# Screening crystals of four elements for a target band gap

r2SCAN calculations in VASP, one candidate at a time, seek a band gap of 1.2 eV (within 0.2 eV) among 14 crystals of four elements. The crystal structures were relaxed beforehand with PBEsol.

Already known for all candidates is the mean atomic mass:

```
candidate,mean atomic mass (u)
NaInPI (R3m),73.9
Sr6AlInN6 (P-6),53.7
Ti2TaNi3Ge3 (Amm2),74.5
Rb2BrClO6 (Cm),38.2
CsNaGeBr6 (F-43m),78.7
SrY2TiO6 (R32),40.9
YIn2BiO6 (P-3m1),62.4
NaV4SbO12 (P-1),30.0
Al6CoCu2Ag (P3m1),45.6
MnFeCo5Pt (Pmmm),75.1
AgHgTeI (Pmma),140.7
SiGeCO6 (P2),23.2
CsSbP2O8 (P-3),37.1
BaSrZr2O6 (Fm-3m),50.3
```

Earlier results for crystals of four elements show that a higher mean atomic mass mostly goes with a smaller band gap. This guides the choice among the candidates.

The first candidate is NaV4SbO12, with a band gap of 1.5 eV. Too high, hence a higher mean atomic mass. CsSbP2O8, at 37.1 u, gives 3.8 eV. The result for CsSbP2O8 moved away from the target, against the rule of thumb, so mean atomic mass is not all that counts. The search goes on. Since the value is too high, the search moves to a higher mean atomic mass: CsNaGeBr6 (78.7 u), giving 0.6 eV. By a straight line through the last two results, the target lies at a mean atomic mass of about 70.9 u. NaInPI (73.9 u) is nearest and yields 1.2 eV. With the result inside the tolerance of the target, this crystal is the one sought. The search took four runs.